This entry searches 13 crystals of four elements for a minimum direct gap of 2.57 eV. A deviation of 0.09 eV is accepted. Each candidate is calculated in turn with PBE+D3(BJ) in Quantum ESPRESSO 7.5. The following table shows the volume per atom for each candidate. The values come from earlier calculations.

| candidate | volume per atom (Å³) |
|---|---|
| Na2CuBr2Cl (P3m1) | 21.9 |
| CuAuICl (Pmm2) | 26.0 |
| Ga4TeSeS2 (R3m) | 24.0 |
| Bi2SBr2O (P-4m2) | 23.3 |
| MgZnH4O4 (P2/m) | 8.0 |
| CdHgI2Br2 (Pmm2) | 36.7 |
| AlB3P2N2 (Imm2) | 14.0 |
| InBi2SbS6 (R3m) | 24.1 |
| CaBiS2F (P4/nmm) | 21.1 |
| GaB3P2N2 (Pmm2) | 13.5 |
| HgPbTeSe (R3m) | 38.0 |
| LuAl2BiO6 (Fm-3m) | 10.2 |
| HgPbTeSe (P6_3mc) | 35.1 |

The choice of candidate follows a rule for crystals of four elements. In earlier results, a larger volume per atom mostly came with a smaller minimum direct gap.

The calculation for Bi2SBr2O comes first. Its minimum direct gap is 1.61 eV.

The value is too low. The search moves to a smaller volume per atom. For GaB3P2N2, with 13.5 Å³, the result is 0.57 eV.

The calculation for GaB3P2N2 did not bring the target closer. Clearly the volume per atom does not decide alone. The search continues. A result that is too low calls for a smaller volume per atom. The candidate MgZnH4O4 has 8.0 Å³. It yields 3.32 eV.

If the last two results are joined by a straight line, the target corresponds to a volume per atom of roughly 9.5 Å³. Among those not yet calculated, LuAl2BiO6 (10.2 Å³) is nearest, and the result is 2.56 eV.

The crystal matches the target within the tolerance. No further candidates are needed.